# Searching crystals of space group Amm2 for a wanted density

Here we ask which of 11 crystals of space group Amm2 comes within 0.1 g/cm³ of a density of 7.2 g/cm³. Calculations with PBE+D3(BJ) in VASP 6.6.1 are run for one candidate after another. The following table gives the known mean atomic mass for every candidate.

| candidate | mean atomic mass (u) |
|---|---|
| Ga2B4P3N3 | 26.5 |
| AlB5PN5 | 15.2 |
| B2AsN | 27.6 |
| Fe4Te3Se | 85.6 |
| Zn5CdO6 | 44.6 |
| Na4Au2CS | 66.2 |
| InB5N6 | 21.1 |
| AlB2P3 | 23.6 |
| Zn5CdTe6 | 100.4 |
| ScAl2B3N6 | 17.9 |
| GePN3 | 29.1 |

When choosing among crystals of space group Amm2, it helps that a higher mean atomic mass has mostly gone with a higher density in earlier results for such crystals. We let this guide the search. Starting with ScAl2B3N6, we find a density of 3.2 g/cm³. That is too low, so next we take a crystal with a higher mean atomic mass: Fe4Te3Se, whose mean atomic mass is 85.6 u. It gives 7.2 g/cm³. That makes this crystal the one we wanted, and the search is done.